### Searching crystals of three elements for a given minimum direct gap

The question is which of 11 crystals of three elements has a minimum direct gap of 0.8 eV, within 0.1 eV. I calculated the minimum direct gap with PBEsol in GPAW, one candidate at a time. For each candidate, the formation energy is already available from earlier calculations:

```
candidate,structure,formation energy (eV/atom)
LuCuS2,P3m1,-1.397
HfSi3O8,P3m1,-2.813
Zr7Pb2O16,R-3,-3.146
RbInS2,P6_3/mmc,-0.927
Mg4As2Se,P-6m2,-0.577
ZnCd3F8,Cmmm,-2.161
Mg2Zn5O7,Cm,-1.795
YTaO4,P-4m2,-3.140
BaAl2Te4,I422,-0.848
HfSn5N8,F-43m,-0.199
CdSeO3,Pnma,-1.025
```

Among crystals of three elements, the earlier data show formation energy and minimum direct gap mostly moving in opposite directions: a higher formation energy usually means a smaller minimum direct gap. The choice of candidates follows that.

BaAl2Te4 comes first, at 1.6 eV.

That's too high, so next is a crystal with a higher formation energy: HfSn5N8, at -0.199 eV/atom. It gives 0.8 eV.

So the answer is HfSn5N8, with 0.8 eV (0.8 eV wanted), found after two runs.